This section searches 10 crystals that contain vanadium for a crystal with a maximum atomic spin moment of 0.779 μB, allowing a deviation of 0.050 μB. Calculations with optB88-vdW in VASP are carried out for one candidate after another. The atomic positions and cell shapes were optimized in advance with another method, PBEsol.

The table below lists the density of states near the Fermi level of each candidate, taken from earlier calculations.

| candidate | structure | DOS within 0.2 eV of the Fermi level (states/eV per atom) |
|---|---|---|
| Hf2VRu3Si3 | Amm2 | 0.6 |
| VAu2 | Immm | 1.1 |
| VNF | Cmmm | 0.4 |
| LaYV2O6 | P-3m1 | 0.5 |
| V2CoNiSi2 | P-4m2 | 1.1 |
| SrVSb2 | I4/mmm | 0.7 |
| VAlN2 | P-4m2 | 0.6 |
| VSbO4 | I-4m2 | 0.3 |
| NbVO4 | I-4m2 | 0.6 |
| Zr2VRu3Si3 | Amm2 | 0.6 |

Earlier results for crystals that contain vanadium indicate that the density of states near the Fermi level and the maximum atomic spin moment mostly move in opposite directions. Candidates with a higher density of states near the Fermi level are therefore expected to have a smaller maximum atomic spin moment.

The calculation for SrVSb2, the first candidate, gives 0.448 μB. This is too low, so the next candidate should have a lower density of states near the Fermi level: LaYV2O6, with 0.5 states/eV per atom. It gives 1.621 μB. The result lies above the target, so the search turns to Hf2VRu3Si3, whose density of states near the Fermi level of 0.6 states/eV per atom is higher. Its calculated value is 0.760 μB. This is close enough to the target of 0.779 μB, and the search among the crystals ends here.